Among 12 crystals of three elements, one with a density of 6.02 g/cm³, within 0.10 g/cm³, was sought. Each candidate was calculated in turn with MACE-MPA-0 in MACE.

The table below lists the known mean atomic mass of each candidate.

| candidate | mean atomic mass (u) |
|---|---|
| Cu2SnTe3 (Imm2) | 104.8 |
| LaOF (R-3m) | 58.0 |
| MgCu2O4 (I4_1/amd) | 30.8 |
| K2TeO3 (P-3) | 42.3 |
| Bi3As5Te6 (Pm) | 126.2 |
| ZrCu2P2 (P-3m1) | 56.1 |
| Ta2NbAl9 (C2/m) | 58.1 |
| FeNiAu2 (P4/mmm) | 127.1 |
| Al5InN6 (P2/m) | 27.8 |
| Ba3Bi2O6 (I4/mmm) | 84.2 |
| ZrHfSe4 (P-4m2) | 97.6 |
| Ni2SiO4 (spinel) | 29.9 |

Previous results for crystals of three elements indicated that the density mostly rose with the mean atomic mass, those with a higher mean atomic mass having a higher density. The search followed this. The calculation for Ni2SiO4, taken first, gave 5.16 g/cm³. Being too low, the result pointed to a higher mean atomic mass. K2TeO3 (42.3 u) was calculated next and gave 3.32 g/cm³. With K2TeO3, the result moved away from the target despite its mean atomic mass. The rule of thumb did not hold here, and the search went on. Being too low, the result pointed to a higher mean atomic mass. Ba3Bi2O6 (84.2 u) was calculated next and gave 7.00 g/cm³. Since the value exceeded the target, Ta2NbAl9, with its lower mean atomic mass of 58.1 u, was taken next, giving 6.30 g/cm³. A straight line through the last two results put the target at a mean atomic mass of about 47.7 u. Of the candidates left, ZrCu2P2 came nearest, at 56.1 u, and gave 5.99 g/cm³. This was the crystal that was sought, and the search stopped after five runs.